Which of 14 crystals of space group P4_2/nmc that contain carbon has a formation energy of 0.086 eV/atom, within 0.005 eV/atom? The formation energy is calculated with PBE in VASP 6.6.1, one candidate at a time. Values of the volume per atom are available for all candidates from earlier calculations. They are set out in the following table.

<table>
<tr><th>candidate</th><th>volume per atom (Å³)</th></tr>
<tr><td>HoNi4C4</td><td>9.53</td></tr>
<tr><td>HoFe4C4</td><td>9.03</td></tr>
<tr><td>ErFe4C4</td><td>8.99</td></tr>
<tr><td>ZrCo4C4</td><td>8.87</td></tr>
<tr><td>ErMn4C4</td><td>9.21</td></tr>
<tr><td>LaFe4C4</td><td>9.53</td></tr>
<tr><td>YMn4C4</td><td>9.29</td></tr>
<tr><td>TmFe4C4</td><td>8.95</td></tr>
<tr><td>NdCr4C4</td><td>10.08</td></tr>
<tr><td>TbNi4C4</td><td>9.61</td></tr>
<tr><td>YCo4C4</td><td>9.18</td></tr>
<tr><td>TmMn4C4</td><td>9.18</td></tr>
<tr><td>SmCo4C4</td><td>9.37</td></tr>
<tr><td>TbFe4C4</td><td>9.10</td></tr>
</table>

Among crystals of space group P4_2/nmc that contain carbon, those with a larger volume per atom have mostly been found to have a higher formation energy as well. The choice is guided accordingly.

For TmMn4C4, the first candidate, a formation energy of 0.070 eV/atom is calculated. As the value lies below the target, YMn4C4 is selected, having a larger volume per atom of 9.29 Å³. It gives 0.084 eV/atom. The crystal sought is YMn4C4, with a value of 0.084 eV/atom.